At which biaxial strain in the (0001) plane does In3Te2S (P-3m1) have a density of 6.26 g/cm³, within 0.01 g/cm³? To find out, we run MACE-MPA-0 calculations in MACE at several settings. Calculations are available only at -1.5, -0.75, 0, +0.75 and +1.5 %, so the answer has to be chosen from among these settings.

We begin at 0 % and obtain 6.18 g/cm³.

As the value we have is too low, we use the fact that stretching a crystal usually lowers its density to decide where to go next. This points to −1.5 %, for which the calculation gives 6.26 g/cm³.

Since this lies within the tolerance of the target value, we stop here, having made two runs in total.